### Locating a given basal-plane Drude plasma energy among crystals of the CdI2 type

This record addresses the following question: which of 13 crystals of the CdI2 type has a basal-plane Drude plasma energy of 4.810 eV, within 0.200 eV? The basal-plane Drude plasma energy is calculated for one candidate at a time with PBEsol in the unnamed code.

Earlier calculations give the following values of Fermi velocity for the candidates.

| candidate | mean Fermi velocity (×10⁵ m/s) |
|---|---|
| Al2Pt | 7.1 |
| Ag2Pt | 9.0 |
| Ta2Nb | 3.9 |
| CuPt2 | 4.6 |
| V2B | 3.1 |
| Nb2C | 3.0 |
| Ta2B | 4.0 |
| AgW2 | 4.5 |
| Ti2N | 2.1 |
| Zr2N | 2.6 |
| Ag2O | 3.9 |
| Nb2Si | 5.7 |
| NbW2 | 8.0 |

Earlier results for crystals of the CdI2 type show that those with a higher Fermi velocity mostly have a higher basal-plane Drude plasma energy. This guides the choice of the next candidate.

For Zr2N, the first crystal calculated, the basal-plane Drude plasma energy is 3.945 eV. Too low, so the search moves to a higher Fermi velocity. Ta2Nb, with 3.9 ×10⁵ m/s, gives 7.081 eV. On a straight line through the last two points, the target corresponds to a Fermi velocity of approximately 3.0 ×10⁵ m/s. The nearest remaining crystal, Nb2C (3.0 ×10⁵ m/s), gives 3.165 eV. A straight line through the last two results puts the target at a Fermi velocity of about 3.4 ×10⁵ m/s. Of the remaining candidates, V2B comes nearest (3.1 ×10⁵ m/s) and gives 4.901 eV. With this result the target of 4.810 eV is met within the tolerance, and this crystal is therefore the answer.